Target: a lattice parameter c of 18.903 Å for ZnBeTe2 (R3m), within 0.080 Å. Setting varied: share of Te replaced by Se. Method: HSE06 in the unnamed code. Values are available at 0, 33.3, 50, 83.3 and 100 %. Other settings have no entries.

First run: at 33.3 %, 19.955 Å.

The result is above the target. A second run at 83.3 % shows the direction. It gives 19.209 Å.

Moving further in the same direction, we run at 100 %. This gives 18.902 Å.

This is within the tolerance. The search ends here.

By interpolation between the runs, the value 18.903 Å lies at about 99.9 %.

All runs from this search are listed below in the order they were made.

```
share replaced (%)   c (Å)
33.3                19.955
83.3                19.209
100                 18.902
```